Searching among crystals of space group P4/mmm that contain nitrogen for a target Debye temperature

Which of 8 crystals of space group P4/mmm that contain nitrogen has a Debye temperature of 768.4 K, to within 4.0 K? We calculate the Debye temperature with PET-OMat-S+D3(BJ) in UPET, one candidate at a time. The candidates and their known mean atomic masses are as follows.

\begin{tabular}{lr}
\hline
candidate & mean atomic mass (u) \\
\hline
YSc2AlN4 & 33 \\
YSc5N6 & 33 \\
Sc2AlInN4 & 36 \\
Sc2AlGaN4 & 30 \\
ScAl2InN4 & 34 \\
Sc5InN6 & 35 \\
Al2GaInN4 & 37 \\
ScInN2 & 47 \\
\hline
\end{tabular}

For crystals of space group P4/mmm that contain nitrogen, previous results suggest that the Debye temperature is mostly lower where the mean atomic mass is higher. The choice is guided by this. We calculate Al2GaInN4 first and obtain 727.2 K. The value is below the target, so we turn to a crystal with a lower mean atomic mass. For ScAl2InN4, at 34 u, the result is 787.7 K. A straight line through the last two results puts the target at a mean atomic mass of about 35 u. Of the candidates left, Sc5InN6 comes nearest (35 u), and it gives 768.9 K. That matches 768.4 K within the tolerance, so this crystal is the one sought, found after three runs.